This part of the data set records a search for the pressure that brings the lattice parameter b of KScZr2O6 (Pmm2) to 7.8516 Å, to within 0.0070 Å, using calculations with PET-OMAD-S in UPET 0.3.1. Because runs are possible only at 0, 3, 6 and 12 GPa, any setting outside this list lies beyond what the data set can address.

At 0 GPa, the starting point, the calculation yields 7.8932 Å. The result up to here was too high. Given that pressure usually shortens the lattice parameters, the appropriate next setting was 6 GPa, and it gave 7.8183 Å.

Drawing a straight line through the two most recent results puts the target at about 3.3 GPa. The closest setting that can be used is 3 GPa, which gives 7.8533 Å. With this the search was complete, since the result is within the tolerance.

The table below lists every run described above in the order in which it was carried out.

```
pressure (GPa)   b (Å)
0               7.8932
6               7.8183
3               7.8533
```